Calculations with LDA in the unnamed plane-wave code are used to find the isotropic strain at which the pressure of GaCuSe2 (chalcopyrite) equals 4.88 GPa to within 0.50 GPa. Calculations are restricted to the settings -3, -2.25, -1.5 and -0.75 %.

The first run, at -2.25 %, gives 6.26 GPa. The result so far is too high, and compressing the lattice raises the pressure. On that basis the search continues with -0.75 %, which returns 1.86 GPa. Fitting a straight line to the last two results puts the target near -1.78 %. A run at -1.5 %, the nearest available setting, yields 3.93 GPa. The search stops here without a result inside the tolerance. The target, 4.88 GPa, falls between the values from the neighbouring settings -2.25 % and -1.5 %. Setting -1.5 % gives the closest value, 3.93 GPa. By linear interpolation, the target would be reached at about -1.81 %.